### Screening crystals that contain gold for a chosen density

Which of 15 crystals that contain gold has a density of 7.9 g/cm³, within 0.3 g/cm³? We answer this one candidate at a time. Each calculation uses rSCAN in VASP 6.6.1.

For every candidate, the mean atomic mass is already known. It is listed below.

```json
[
  {"candidate": "Al2Au", "structure": "antifluorite", "mean atomic mass (u)": 83.64},
  {"candidate": "La2Au2GePb", "structure": "P3m1", "mean atomic mass (u)": 158.60},
  {"candidate": "NiAu2Sn", "structure": "Heusler", "mean atomic mass (u)": 142.84},
  {"candidate": "Ag3Au", "structure": "Cu3Au type", "mean atomic mass (u)": 130.15},
  {"candidate": "Li2GaAu", "structure": "F-43m", "mean atomic mass (u)": 70.14},
  {"candidate": "AuSn", "structure": "P4/mmm", "mean atomic mass (u)": 157.84},
  {"candidate": "Cu2Ag3AuSn2", "structure": "Amm2", "mean atomic mass (u)": 110.64},
  {"candidate": "In2Au", "structure": "CdI2 type", "mean atomic mass (u)": 142.20},
  {"candidate": "AuPdSn8", "structure": "C222", "mean atomic mass (u)": 125.31},
  {"candidate": "AuPt", "structure": "P4/mmm", "mean atomic mass (u)": 196.03},
  {"candidate": "AuBi", "structure": "P4/mmm", "mean atomic mass (u)": 202.97},
  {"candidate": "K2AuP", "structure": "Cmcm", "mean atomic mass (u)": 76.53},
  {"candidate": "CuAu2Pd3Sn6", "structure": "P-3m1", "mean atomic mass (u)": 124.08},
  {"candidate": "NdAu2Si2", "structure": "I4/mmm", "mean atomic mass (u)": 118.87},
  {"candidate": "CrAuO2", "structure": "R-3m", "mean atomic mass (u)": 70.24}
]
```

Among crystals that contain gold, a higher mean atomic mass mostly goes with a higher density. Earlier results show this. We use it to pick the next candidate. The search begins with CrAuO2. It gives 9.7 g/cm³. This is too high. So a crystal with a lower mean atomic mass comes next. That is Li2GaAu, with a mean atomic mass of 70.14 u. It gives 7.9 g/cm³. This crystal is the one we were looking for. The search ends.